# Looking among films with (001) faces for one with the wanted net spin moment per atom

Which of these 11 films with (001) faces has a net spin moment per atom of 1.92 μB, within 0.07 μB? To find out, I calculate the net spin moment per atom for one candidate at a time with PBEsol in the unnamed plane-wave code.

Earlier calculations give the density of states near the Fermi level for every candidate, as follows:

| candidate | crystal structure | film | DOS within 0.2 eV of the Fermi level (states/eV per atom) |
|---|---|---|---|
| Sr2CrO4(001) | I4/mmm | 18.8 Å | 0.388 |
| CoRuSi2(001) | P2_1 | 13.7 Å | 0.519 |
| FeCo3(001) | – | 14 Å, Fe at the surface | 1.159 |
| SrNiO2(001) | Cmcm | 5.6 Å | 0.615 |
| Mn2PtIr(001) | C2/m | 4.3 Å | 1.228 |
| V8Pd5Pt5(001) | – | 7 Å, Pt at the surface | 1.093 |
| FeOsMoB4(001) | – | 12 Å, Os at the surface | 0.476 |
| AlCo(001) | C2/m | 11.6 Å | 0.858 |
| Gd10Y5Au3Te12(001) | – | 9 Å, Gd at the surface | 1.757 |
| Co3Ni2Pt(001) | I4_1/amd | 15.8 Å | 1.223 |
| LiCu2F5(001) | Cmcm | 14.6 Å | 0.316 |

Among films with (001) faces, a higher density of states near the Fermi level has mostly gone with a larger net spin moment per atom in earlier results. That helped decide which candidate to try.

The first calculation, for SrNiO2(001), gave 0.17 μB.

Too low, so the search moved to a higher density of states near the Fermi level. The next candidate, Gd10Y5Au3Te12(001) with 1.757 states/eV per atom, gave 2.40 μB.

Too high, so the search moved to a lower density of states near the Fermi level. The next candidate, Mn2PtIr(001) with 1.228 states/eV per atom, gave 1.90 μB.

That matches the target of 1.92 μB within the tolerance, so this is the crystal I was looking for. It took three runs to find it.